Starting from 11 crystals that contain cadmium, candidates were calculated one by one with PBE in VASP 6.6.1 to find one with a mean nearest-neighbour distance of 1.990 Å, within 0.030 Å. Each candidate's mean atomic mass was known beforehand, as listed here.

```
candidate           mean atomic mass (u)
ZnCdPb3Se5 (Cm)                      119
CdNiO2 (R-3m)                         51
Be2CdHgS4 (P3m1)                      57
TiCdCu2Te4 (I-42m)                   100
ZnCd2Te3 (P-3m1)                     112
SrCdP (P-6m2)                         77
CdCo4HgO8 (F-43m)                     48
ZnCd2Te3 (I-4m2)                     112
ZnCd2Te2S (P3m1)                      96
InCd3 (R-3m)                         113
MgZn2CdTe4 (Pmm2)                     97
```

Earlier results for crystals that contain cadmium showed that those with a higher mean atomic mass mostly had a larger mean nearest-neighbour distance. This guided the choice of candidates.

ZnCd2Te3 (I-4m2) was taken as the first candidate. Its mean nearest-neighbour distance was 2.780 Å. The value exceeded the target, so the search moved to a lower mean atomic mass, taking CdNiO2 (51 u). It gave 2.197 Å. To bring the value down, a lower mean atomic mass was needed. CdCo4HgO8, with a mean atomic mass of 48 u, came next and gave 1.977 Å. This was the crystal that had been looked for, and the search ended after three runs.